Si3SnO8 (C2): finding the right share of Si replaced by Ge for a target lattice parameter b

What share of Si replaced by Ge puts the lattice parameter b of Si3SnO8 (C2) at 7.03 Å? Within 0.01 Å is good enough. We try settings one by one with PBEsol in the unnamed code. We can't pick any setting we like. We can run at 0, 33.3, 66.7 and 100 %, and only there.

We start at 100 %. That gives 7.00 Å. Too low at the extreme setting. So we can drop that end and look only the other way. 33.3 % is next. The result is 7.11 Å. A linear estimate from the last two runs says about 82 %. Closest available is 66.7 %. It gives 7.03 Å. That is inside the tolerance. We end the search after three runs.